The question here is which of 10 crystals of space group P2_1/m has a band gap of 0.6 eV, within 0.1 eV. The band gap was calculated with r2SCAN+D3(BJ) in VASP, for one candidate at a time. Earlier calculations give the mean nearest-neighbour distance of every candidate. These values are collected in the table below.

```
candidate	mean nearest-neighbour distance (Å)
CdSnO2	2.114
ZrSe3	2.539
HfS3	2.321
MoSe2	2.534
SbPO4	1.610
H6C6Br3N	1.299
ZrTe3	2.899
Mo2TeSe2S	2.492
BiSbTe2Se	2.967
ReWS4	2.384
```

For crystals of space group P2_1/m, earlier results indicate that the band gap is mostly smaller where the mean nearest-neighbour distance is larger. The choice of candidates follows this trend.

A first calculation for HfS3 gives 1.4 eV. Too high a value calls for a larger mean nearest-neighbour distance. The next candidate is ZrSe3, at 2.539 Å, and it gives 0.6 eV. The search is complete: this is the crystal being looked for.